The aim is to find the pressure for which ScTaGe2O6 (Fm-3m) has a minimum direct gap of 1.685 eV, with a tolerance of 0.010 eV. Each run is a calculation with PBE in GPAW 26.7.0. Results can be looked up for the settings 0, 4, 8, 12 and 16 GPa, but not for any intermediate setting.

A first calculation at 12 GPa yields 1.792 eV.

That is too high, and one run alone does not show which way to go, so a second run is made at 4 GPa. It gives 1.683 eV.

The result lies within the tolerance, and no further runs are needed.

For an exact value of 1.685 eV, interpolation between the runs gives about 4.15 GPa.